Among 12 crystals of space group Pmn2_1 that contain germanium, which one reaches a mean nearest-neighbour distance of 2.510 Å within 0.020 Å? PET-OMat-S calculations in UPET test one candidate at a time.

The mean atomic mass of each candidate is already known:

\begin{tabular}{lr}
\hline
candidate & mean atomic mass (u) \\
\hline
CoAuGe2 & 100.29 \\
MoGeO5 & 35.51 \\
Ge3Sn & 84.15 \\
NiAuGe2 & 100.23 \\
HgGeB2C & 61.37 \\
NiPdGe & 79.25 \\
CoAgGe2 & 78.02 \\
SiGe2C & 46.34 \\
AuIrGe2 & 133.61 \\
CoCuGe2 & 66.93 \\
Ti2CoNiGe2 & 59.77 \\
VNiSiGe & 52.59 \\
\hline
\end{tabular}

The search is guided by a trend seen in earlier results for crystals of space group Pmn2_1 that contain germanium: where the mean atomic mass is higher, the mean nearest-neighbour distance is mostly larger as well.

The first candidate is SiGe2C, with a mean nearest-neighbour distance of 2.095 Å. To raise the result, a crystal with a higher mean atomic mass is taken: CoAuGe2 (100.29 u). Its result is 2.446 Å. Too low, so the search moves to a higher mean atomic mass. The choice is AuIrGe2, with 133.61 u, which gives 2.507 Å. This crystal meets the target of 2.510 Å within the tolerance and is the one that was looked for.